Which strain along [100] under uniaxial stress gives Ga3InSe4 (Cm) the minimum direct gap we want?

Using HSE06@PBE in GPAW, I look for the strain along [100] under uniaxial stress at which the minimum direct gap of Ga3InSe4 (Cm) equals 1.384 eV, within 0.010 eV. Before these calculations, I relaxed the crystal structures with a different method, PBE+D3(BJ). Keep in mind that the calculations cover just 0, +0.75, +1.5 and +2.25 %. Values in between were not computed.

The first calculation is at +0.75 %. It gives 1.282 eV. This is too low, and one run does not tell me which way to go. So I make a second run at +2.25 %, which gives 1.406 eV. The runs at +0.75 % and +2.25 % lie on either side of the target. I pick +1.5 % between them and get 1.345 eV. Neither +1.5 % nor +2.25 % gives a result within the tolerance, although they are neighbours and 1.384 eV lies between their results. There is no setting in between to try. The closest is +2.25 %, at 1.406 eV, and a straight line between the two results suggests about +1.98 %.